At which strain along [11-20] under uniaxial stress does the transverse strain of Ga6In2Se5S3 (P3m1) reach -0.219 %, within 0.040 %? Calculations with PBE+D3(BJ) in VASP answer this. Runs are possible only at -1.6, -0.8, +0.8 and +1.6 %.

The first run, at -0.8 %, gives 0.175 %.

So far the result is too high. Since a crystal that is stretched in one direction usually shrinks across it, the next run uses +1.6 %. The result is -0.387 %.

Drawing a straight line through the last two results gives about +0.88 %. The nearest setting we can use is +0.8 %. There the value is -0.192 %.

This result meets the target. The search stops after three runs.